To find the biaxial strain in the (111) plane at which the mean nearest-neighbour distance of HfTa3C4 (Pm-3m) is 2.278 Å, within 0.002 Å, I ran a series of calculations with PBE in Quantum ESPRESSO. The settings open to us are 0, +1, +2 and +3 %, and no other values can be run.

My starting point was 0 %, and the result there was 2.256 Å. The value so far was too low, and since stretching a crystal usually moves its atoms apart, the next setting had to lie on the side that corrects this. I chose +2 %, which gave 2.277 Å. Since this lies within the tolerance, the search was complete after two runs.